This part of the data set records a search for the pressure that brings the lattice parameter c of In4SbAsP2 (P-4m2) to 11.8796 Å, to within 0.0300 Å, using calculations with MACE-MPA-0 in MACE 0.3.16. The settings available for runs are 0, 2, 4, 6 and 8 GPa, and each run uses exactly one of them.

At 0 GPa, the starting point, the calculation yields 12.3853 Å. The result up to here was too high. Given that pressure usually shortens the lattice parameters, the appropriate next setting was 4 GPa, and it gave 12.0875 Å. According to a linear estimate based on the last two runs, the target is reached at about 6.8 GPa. The nearest available setting is 6 GPa, where the result is 11.9673 Å. A linear estimate from the last two runs places the target near 7.5 GPa, so the next run is made at the nearest available setting, 8 GPa. It yields 11.8602 Å. The result falls within the tolerance around the target 11.8796 Å, which ended the search after four runs.